Calculations with HSE06+D3 in VASP are used to search 9 crystals of space group Pm that contain sulfur for one with a band gap of 1.0 eV, within 0.1 eV. Only one candidate is calculated at a time. The following table gives the known mean atomic mass of every candidate.

```
candidate    mean atomic mass (u)
HfTiS6                      52.34
Mo2SeS3                     61.18
ZrTiS6                      41.43
Y2Bi2Te3S3                 107.48
Ga2Bi2Te3S3                103.64
Au2C2SN2O                   61.75
Ga4Se3S                     68.48
InSbS                       89.55
Bi2Sb2Te3S3                114.05
```

Earlier results for crystals of space group Pm that contain sulfur show a tendency for a higher mean atomic mass to go with a smaller band gap, and this tendency guides the search. The first candidate is Mo2SeS3, and its band gap is found to be 1.5 eV. Since the result exceeds the target, the next candidate should have a higher mean atomic mass. InSbS is chosen (89.55 u), and 1.5 eV is obtained. This is too high, so a crystal with a higher mean atomic mass is taken next: Y2Bi2Te3S3, whose mean atomic mass is 107.48 u. It gives 1.2 eV. The value lies above the target. A candidate with a higher mean atomic mass is therefore needed, and Bi2Sb2Te3S3, with 114.05 u, is calculated, giving 0.6 eV. On the basis of the results obtained and the rule used to guide the search, the required crystal is expected to have a mean atomic mass between 107.48 u and 114.05 u. None of the candidates not yet calculated falls within this interval. The closest value found is that of Y2Bi2Te3S3, 1.2 eV, and the search is therefore ended after four runs.